# Minimum direct gap among crystals with the wurtzite structure

Task: pick out, from 10 crystals with the wurtzite structure, one with a minimum direct gap of 1.59 eV (within 0.09 eV). The minimum direct gap comes from r2SCAN+D3(BJ) runs in GPAW, one crystal per run. The calculations used structures already relaxed with a different method, r2SCAN. The mean atomic mass is already known for every candidate. It is listed below.

| candidate | mean atomic mass (u) |
|---|---|
| CdTe | 120 |
| SiC | 20 |
| MgSe | 52 |
| GaN | 42 |
| CdSe | 96 |
| CdS | 72 |
| ZnSe | 72 |
| AlAs | 51 |
| ZnTe | 96 |
| AlSb | 74 |

We use a rule from earlier results for crystals with the wurtzite structure. A higher mean atomic mass usually comes with a smaller minimum direct gap. This guides the choice. Start with CdSe. The calculated minimum direct gap is 1.07 eV. This is below the target. Next comes AlSb, whose mean atomic mass is lower: 74 u. It gives 1.40 eV. The last two results, joined by a straight line, point to a mean atomic mass of roughly 61 u. Next: MgSe (52 u), result 3.38 eV. This is above the target. Next comes CdS, whose mean atomic mass is higher: 72 u. It gives 1.58 eV. That is the crystal we wanted. It took four runs.